Target mean nearest-neighbour distance of CrMoN2 (P-3m1): scan over biaxial strain in the (10-10) plane

Calculations with SevenNet-l3i5 in SevenNet 0.13.0 were run for CrMoN2 (P-3m1) to find the biaxial strain in the (10-10) plane giving a mean nearest-neighbour distance of 2.085 Å, within 0.001 Å. The available settings were -3, -2, -1 and 0 %, and no runs were made at other values.

At -1 %, the first calculation gave 2.100 Å.

So far the value had been too high. It is established that stretching a crystal usually moves its atoms apart, so -2 % was chosen for the next run, and it gave 2.092 Å.

Drawing a straight line through the last two results gave about -2.9 % for the target. The run at -3 %, the nearest possible setting, gave 2.085 Å.

This met the requirement, and no further runs were made.